### Screening crystals of space group I4/mmm for a chosen isotopically pure lattice thermal conductivity at 300 K

Here is a search problem. Which of these 8 crystals of space group I4/mmm has an isotopically pure lattice thermal conductivity at 300 K of 7.8 W/(m K) to within 1.0 W/(m K)? We answer it with VASP at the PBEsol level, one candidate after another.

The table below lists the Debye temperature of each candidate, known from earlier calculations.

```
candidate  elastic Debye temperature (K)
Zr2N2O                            388.65
K2MgF4                            421.09
Li6SeS2                           496.34
Rb2HgO2                           172.15
Hf2N2O                            308.81
Al2GaN3                           972.32
Mg4ZnO5                           803.69
Cs2HgO2                           140.42
```

For crystals of space group I4/mmm, earlier results show the Debye temperature and the isotopically pure lattice thermal conductivity at 300 K mostly rising together, so a higher Debye temperature suggests a higher isotopically pure lattice thermal conductivity at 300 K. That guides our choice. First up is K2MgF4, with a result of 3.2 W/(m K). Being below the target, the result points to a higher Debye temperature. For Li6SeS2 (Debye temperature 496.34 K), the calculation gave 8.2 W/(m K). The result is close enough, so the search can stop here with this crystal.